Finding the biaxial strain in the (10-10) plane that gives TaVN2 (P-6m2) the volume per atom I want

Which biaxial strain in the (10-10) plane brings the volume per atom of TaVN2 (P-6m2) to 9.392 Å³, within 0.040 Å³, can be answered with PET-MAD-S 1.6 calculations in UPET 0.3.1, and that is what was done here. The choice is restricted to -2.4, -1.2, 0, +1.2 and +2.4 %, since those are the only settings at which runs can be made.

The first run, at 0 %, gives 9.758 Å³. At this point the result is too high. We know that stretching a crystal usually gives it more volume, so the search moves to −2.4 %, and that run gives 9.380 Å³.

That meets the target within the tolerance, so we can stop here. An interpolation between the calculated points places exactly 9.392 Å³ at about −2.32 %.